To find a crystal among 9 crystals that contain aluminium whose basal-plane Drude plasma energy equals 4.1 eV within 0.1 eV, we calculated the basal-plane Drude plasma energy candidate by candidate using LDA in VASP. The table below lists the volume per atom of each candidate, as known from earlier calculations.

| candidate | structure | volume per atom (Å³) |
|---|---|---|
| TiAl2Ni | P4/mmm | 13.345 |
| TiAl | P4/mmm | 15.361 |
| AlCuPt | P3m1 | 13.555 |
| TiAl2Ag | P3m1 | 15.754 |
| Al2Ni | P-3m1 | 13.204 |
| AlNiCu | P3m1 | 11.701 |
| TiAl2Rh | P3m1 | 14.843 |
| AlCu | R-3m | 12.952 |
| Al2CoRu | P4/mmm | 12.029 |

Earlier results for crystals that contain aluminium show that those with a larger volume per atom mostly have a lower basal-plane Drude plasma energy, and this trend guided the choice among the candidates. The initial calculation, for AlCu, gives 8.9 eV. The value exceeds the target, and we therefore selected TiAl2Ag, whose volume per atom of 15.754 Å³ is larger. Its calculation gives 4.1 eV. The crystal thus meets the target of 4.1 eV within the tolerance and is the one the search was aimed at.